Calculations with PET-OMat-S+D3(BJ) in UPET are used to find the share of Se replaced by Te at which the lattice parameter c of Se (P3_221) is 5.0262 Å, within 0.0020 Å. The available runs are restricted to 0, 1.85, 3.7 and 5.56 %, and no intermediate settings can be computed.

The search begins at 1.85 %, where the value is 5.0414 Å. This is too high, and a single run does not show in which direction to move. A second run is therefore made at 0 %, giving 5.0256 Å. With this result inside the tolerance, the search ends. The setting at which the value would be exactly 5.0262 Å is estimated by interpolation as about 0.07 %.